Adjusting the biaxial strain in the (0001) plane to reach a target in-plane stress in Si3N4 (P6_3/m)

For Si3N4 (P6_3/m), an in-plane stress of 2.75 GPa is wanted, with a tolerance of 0.50 GPa. The biaxial strain in the (0001) plane is changed from run to run, and the in-plane stress is calculated each time with PBEsol+D3(BJ) in SIESTA. Runs are restricted to a fixed set of settings, namely -1, -0.5, +0.5 and +1 %.

The first run is made at -0.5 %, and a value of -2.79 GPa is obtained. A value that is too low has been obtained. As more stretching needs more tensile stress, the next run is made at +1 %. This run yields 5.39 GPa.

The next setting is found with a straight line through the last two runs, which meets the target at about +0.52 %. At +0.5 %, the nearest setting available, a value of 2.73 GPa is obtained. The target is therefore met within the tolerance, and the search ends here after three runs.